Runs with PET-OMAD-S in UPET are used to find a crystal with an elastic constant C12 of 33.33 GPa, within 3.00 GPa. There are 14 crystals of space group R-3m that contain oxygen to choose from, and they are calculated one at a time.

The volume per atom of each candidate is known from earlier calculations. The table lists these values.

```
candidate   volume per atom (Å³)
MgGeO2                     11.22
LiGaO2                      8.84
LaOF                       16.34
Ba2CuIO2                   27.06
SrHgO2                     19.84
NaRhO2                     10.74
NaCoO2                      9.30
LaCuO2                     18.01
VAuO2                      13.18
Mg3ZnSi2O8                  9.50
YOF                        12.89
CaHgO2                     16.97
Ba2CuClO2                  24.49
NaYO2                      13.69
```

For crystals of space group R-3m that contain oxygen, earlier results link volume per atom and elastic constant C12. A higher value of one mostly comes with a lower value of the other. The choice of candidates follows this. The search starts with NaRhO2. The result is 98.14 GPa. The result is too high. So the search turns to a larger volume per atom. The choice is SrHgO2, at 19.84 Å³. Its result is 33.26 GPa. This value is close enough to the target. No further crystal is checked.